Calculations with CP2K 2026.2, using LDA, are performed candidate by candidate in order to find which of 9 crystals of space group R3 has a bulk modulus of 96.39 GPa, within 7.00 GPa. Earlier calculations give the volume per atom of each candidate, as listed in the table below.

```
candidate,volume per atom (Å³)
Al3BiO6,9.8
LaAsI6,39.6
AlGa2InS6,18.3
AlGaIn2S6,19.3
Si3Ge3N8,10.1
Mg2TiSiO6,9.3
YBiI6,39.8
CdBiO3,14.2
ScGaIn2O6,11.4
```

In earlier results for crystals of space group R3, the volumes per atom and bulk moduli have mostly moved in opposite directions, a larger volume per atom usually meaning a lower bulk modulus. The selection follows this pattern.

Starting with Mg2TiSiO6, one obtains a bulk modulus of 193.20 GPa. This is too high, so a crystal with a larger volume per atom is taken next: AlGaIn2S6, whose volume per atom is 19.3 Å³. It gives 94.06 GPa. The result agrees with the target of 96.39 GPa to within the tolerance, so this crystal is the one required.